The minimum direct gap of AlGa2BN4 (Cm) is to be brought to 2.260 eV, within 0.005 eV, by adjusting the pressure. All runs use r2SCAN in VASP. The geometries were not optimised in these runs but taken from relaxations performed with rVV10. The runs were restricted to 0, 1.5, 3, 4.5 and 6 GPa, and no other settings can be evaluated.

The search begins at 0 GPa, which gives 2.276 eV.
An extreme setting was used for the first run, and the resulting value exceeded the target. The remaining settings all lie on one side of it. Of these, 3 GPa came next and gave 2.246 eV.
A linear estimate from the last two results places the target near 1.6 GPa. At 1.5 GPa, the closest setting available, the value is 2.260 eV.
With this result inside the tolerance, the search stops.